I wanted to find the biaxial strain in the (0001) plane at which the volume per atom of In6Sb5N (P31m) reaches 28.8 Å³, within 0.1 Å³, using PET-OMAD-S calculations in UPET. Calculations can be carried out at -3.6, -2.4, -1.2 and 0 % and at no other setting.

I began with a run at 0 %, which gave 30.3 Å³.

So far the result is too high. It is known that stretching a crystal usually gives it more volume. On that basis I continued with −2.4 %, which gave 29.3 Å³.

The linear estimate from the two latest runs is −3.6 %. Taking the nearest setting, −3.6 %, I obtained 28.9 Å³.

The result lies within the tolerance of the target, so no further runs are needed.